Using SIESTA with PBE, we calculate the volume per atom of 10 crystals of space group Imma that contain oxygen one at a time, until one reaches 12.227 Å³ within 0.200 Å³. For every candidate the mean atomic mass is known in advance, as listed below.

```
candidate  mean atomic mass (u)
ZnAlGaO4                  32.30
MgZnSiO4                  25.97
SrHfO3                    62.82
LaGaO3                    51.33
SrSnO3                    50.87
SrNbO3                    45.70
InGaZnO4                  44.85
ZnNi2O4                   35.25
Cr2NiO4                   32.38
MgGa2O4                   32.54
```

Among crystals of space group Imma that contain oxygen, a higher mean atomic mass has mostly gone together with a larger volume per atom in earlier results. This helps us decide which candidate to try next. The calculation for SrSnO3 comes first and gives 14.034 Å³. Since the value is too high, the next candidate should have a lower mean atomic mass. We take ZnNi2O4, with 35.25 u, which gives 10.183 Å³. The last two results give a linear estimate. The target should lie at a mean atomic mass of about 43.54 u. Among those left, InGaZnO4 is closest at 44.85 u. It yields 12.173 Å³. The result lies within the tolerance, which makes this the crystal sought. No further candidates need to be checked.